**Tuning the maximum zone-centre vibration frequency of Ca3SbN (Pm-3m) by share of Ca replaced by Sr**

The aim of this series is to determine at which share of Ca replaced by Sr the maximum zone-centre vibration frequency of Ca3SbN (Pm-3m) reaches 276.6 cm⁻¹, within 4.0 cm⁻¹. Calculations with PBEsol in VASP are used to answer this. Only the settings 0, 33.3, 66.7 and 100 % are open to calculation in the present work.

The initial run was made at 100 % and produced 238.7 cm⁻¹. The starting setting was the most extreme one available. Its value fell short of the target. Settings on the far side do not exist, so the search moved the other way. With 33.3 %, the value is 314.8 cm⁻¹.

A linear estimate from the last two results places the target at about 67 %. The run was made at 66.7 %, the closest setting available, and yielded 276.9 cm⁻¹. The tolerance is met, and the search is accordingly closed.